The question is which of 10 crystals of space group Amm2 reaches a band gap of 0.850 eV, within 0.100 eV. Candidates are calculated one after another using PBEsol in VASP.

From earlier calculations, mean nearest-neighbour distance for each candidate is as follows.

```
candidate,mean nearest-neighbour distance (Å)
CoPd5Si2Ge,2.3811
Mg3CdH5F3,1.9426
LiHf2FeO6,1.9466
La2CuPdSi4,2.5955
ScTaPt2,2.6803
BaSr3Zr2O8,2.1793
Al3GaAsP3,2.3749
TaNbN2,2.2099
Mg2ZnCdO4,1.9856
K2NaLiTa4O12,2.0629
```

Earlier results for crystals of space group Amm2 show that those with a larger mean nearest-neighbour distance mostly have a smaller band gap. This guides the choice.

Al3GaAsP3 is calculated first and gives 1.146 eV. The value lies above the target. A larger mean nearest-neighbour distance is called for, and La2CuPdSi4, at 2.5955 Å, gives 0.000 eV. The last two results give a linear estimate of about 2.4319 Å for the mean nearest-neighbour distance. Among the remaining crystals CoPd5Si2Ge is closest, at 2.3811 Å. It gives 0.000 eV. Nothing found after three runs. Going by the results and the search rule, the mean nearest-neighbour distance sought lies between 2.3749 Å and 2.3811 Å. No remaining candidate sits in that interval. The nearest result was that of Al3GaAsP3, 1.146 eV.